### Controlling the volume per atom of FeMo (Cmme) with the strain along [100] under uniaxial stress

To find the strain along [100] under uniaxial stress at which FeMo (Cmme) has a volume per atom of 13.33 Å³ (within 0.01 Å³), I ran PBEsol calculations in GPAW. The set of possible settings is fixed: -1, 0, +1 and +2 %.

A first calculation at +2 % returns 13.40 Å³. So far the value is too high. The next setting follows from the fact that stretching a crystal usually gives it more volume, which points to 0 %. Its result is 13.33 Å³. That meets the target within the tolerance, and the search ends there.